The question is which of the 10 crystals of space group P3_121 reaches a density of 2.53 g/cm³ within 0.20 g/cm³. Each candidate gets its own calculation with PBE in VASP. For all candidates the mean atomic mass is known in advance.

| candidate | mean atomic mass (u) |
|---|---|
| CO2 | 14.7 |
| C | 12.0 |
| Sr | 87.6 |
| Li | 6.9 |
| LiF | 13.0 |
| Sb | 121.8 |
| Os | 190.2 |
| Cd | 112.4 |
| Te | 127.6 |
| RbH2 | 29.2 |

The candidates are crystals of space group P3_121. In earlier results for such crystals, a higher mean atomic mass mostly went with a higher density. This rule guides the search.

The first calculation, for Os, gives 22.04 g/cm³. That is too high. The next candidate has a lower mean atomic mass. It is Li, at 6.9 u, and it gives 0.62 g/cm³. A straight line through the last two results puts the target at a mean atomic mass of about 23.2 u. Of the candidates left, RbH2 is closest, at 29.2 u. It gives 1.18 g/cm³. A linear estimate from the last two results gives a mean atomic mass of about 83.0 u. The nearest remaining candidate is Sr, with 87.6 u. Its result is 2.66 g/cm³. Its value meets the target of 2.53 g/cm³. This is the crystal that was looked for.